**Biaxial strain in the plane normal to [001] needed for a chosen pressure in SnO (litharge)**

The aim here is to find the biaxial strain in the plane normal to [001] at which SnO (litharge) has a pressure of -1.4 GPa, give or take 0.3 GPa. Each run uses PBEsol in the unnamed code. For this, the options are -2.87, -1.52, -1.13, -0.82, -0.37, +0.28, +1.02 and +2.7 %, with nothing outside that list.

The search opens with a run at +2.7 %. The result is -2.9 GPa.

The value so far is too low. Since stretching a crystal lowers the pressure in it, the next run uses -0.37 %, which gives 0.4 GPa.

Drawing a straight line through the last two results puts the target near +1.30 %. We run the nearest available setting, +1.02 %, and get -1.2 GPa.

That falls within tolerance, which finishes the search in three runs.

All of the runs above appear in the following table, in order of execution.

```
strain (%)  pressure (GPa)
2.7                   -2.9
-0.37                  0.4
1.02                  -1.2
```